The question addressed here is which pressure gives MgAuSn (half-Heusler) a density of 8.36 g/cm³, to within 0.03 g/cm³. Runs are carried out with PBE in VASP 6.6.1. Only the settings 0, 1.5, 3, 4.5 and 6 GPa are available for these runs.

Starting at 4.5 GPa yields 8.66 g/cm³. The value so far is too high. Since pressure raises the density, the next setting lies on the side this indicates, and 1.5 GPa gives 8.36 g/cm³. That lies within tolerance of the target of 8.36 g/cm³, and the search stops after two runs.